### Selecting a crystal by volume per atom from crystals of space group Pmm2

Among 9 crystals of space group Pmm2, one with a volume per atom of 20.5 Å³, within 0.6 Å³, was sought by calculating candidates in sequence with VASP 6.6.1 and r2SCAN+rVV10. For all candidates the mean atomic mass is known beforehand, as shown here.

| candidate | mean atomic mass (u) |
|---|---|
| AlB3Sb4 | 68.31 |
| HfSiC2 | 57.65 |
| TlMo2BiO6 | 70.13 |
| WMo3Te8 | 124.37 |
| SiGe | 50.36 |
| ScBN2 | 20.95 |
| WMo3O8 | 49.97 |
| SiSnC2 | 42.70 |
| WMo3S8 | 60.68 |

Earlier results for crystals of space group Pmm2 show that those with a higher mean atomic mass mostly have a larger volume per atom, and I used this to guide the choice.

A first calculation for WMo3O8 gave 11.3 Å³.

The value was too low. TlMo2BiO6 has a higher mean atomic mass (70.13 u) and gave 13.0 Å³.

With the result too low, a higher mean atomic mass was called for, and WMo3Te8 (124.37 u) came next, giving 25.8 Å³.

The search produced no crystal with the desired property. The closest value, 25.8 Å³, was obtained for WMo3Te8. According to the computed results and the selection rule, a suitable crystal should have a mean atomic mass between 70.13 u and 124.37 u, but none of the candidates still untried has a mean atomic mass in that range.